Here is the question. At which biaxial strain in the (001) plane does the mean nearest-neighbour distance of YSc2In2N5 (Cm) reach 2.269 Å, within 0.002 Å? We answer it with PBE calculations in VASP. The catch is that runs exist for -3, -2, -1 and 0 % and for nothing in between.

At 0 %, the first run gives 2.285 Å.

Right now we are too high. From physics, stretching a crystal usually moves its atoms apart. So the next run should use -2 %. That run gives 2.269 Å.

This meets the target 2.269 Å within the tolerance. No more runs are needed.